Our task is to find, among 10 crystals of three elements, a crystal whose mean nearest-neighbour distance equals 2.38 Å within 0.04 Å. Calculations with r2SCAN+rVV10 in the unnamed code are carried out for one candidate at a time.

Each candidate's mean atomic mass is known already, and the table below lists it.

| candidate | structure | mean atomic mass (u) |
|---|---|---|
| CdSO4 | Pmn2_1 | 35 |
| InCuO2 | R-3m | 53 |
| PdN2O6 | P2_1/c | 26 |
| La3ScO6 | Cm | 56 |
| Zr3SnS8 | P-3m1 | 54 |
| PtWS4 | P2/m | 85 |
| NiCuO2 | I4_122 | 39 |
| ReMo3O12 | Pm | 42 |
| Cd2TeSe | R3m | 108 |
| GaAuSb | P4/nmm | 129 |

Earlier results for crystals of three elements show that those with a higher mean atomic mass mostly have a larger mean nearest-neighbour distance as well. This guides the choice of the next candidate.

1. The search starts at NiCuO2, whose calculated mean nearest-neighbour distance is 1.88 Å.
2. As the result is too low, we proceed to PtWS4, whose mean atomic mass of 85 u is higher. The calculation gives 2.40 Å.

The value is within the tolerance of the target, and this crystal is the one sought.